## A crystal with the wanted mean nearest-neighbour distance among crystals of three elements

Question: which of 9 crystals of three elements has a mean nearest-neighbour distance of 2.01 Å, within 0.04 Å? The mean nearest-neighbour distance is calculated for one candidate at a time, with PBEsol in VASP 6.6.1.

Listed below is the mean atomic mass of every candidate, known in advance.

| candidate | mean atomic mass (u) |
|---|---|
| CaBrCl (half-Heusler) | 52 |
| HfV2N3 (I4/mmm) | 54 |
| Sn2TeSe (R-3m) | 111 |
| Co4SiGe3 (Cm) | 60 |
| SrLa3Bi2 (Immm) | 154 |
| CaGaN (P4/nmm) | 41 |
| Zn2SO (P4/mmm) | 45 |
| ScZrHf2 (Pmm2) | 123 |
| Be5SeS4 (I-4m2) | 25 |

Among crystals of three elements, a higher mean atomic mass mostly goes with a larger mean nearest-neighbour distance, according to earlier results. The choice follows this.

The first calculation, for Sn2TeSe, gives 3.02 Å.

To bring the value down, CaGaN is chosen (mean atomic mass 41 u, lower). Result: 2.03 Å.

It meets the target of 2.01 Å. This is the crystal sought.